For B4PN3 (Cm), the biaxial strain in the (001) plane yielding a mean nearest-neighbour distance of 1.643 Å to within 0.001 Å is sought. GFN1-xTB calculations with tblite are used for this purpose. The accessible settings were limited to -1.5, -0.75, 0, +0.75 and +1.5 %, and no intermediate values were considered.

The search is started at 0 %, where 1.636 Å is obtained.

The current value was too low. Given that stretching a crystal usually moves its atoms apart, a run at +0.75 % was carried out, and 1.643 Å was found. With this value, the target of 1.643 Å is reached within the tolerance after two runs, and the search was stopped.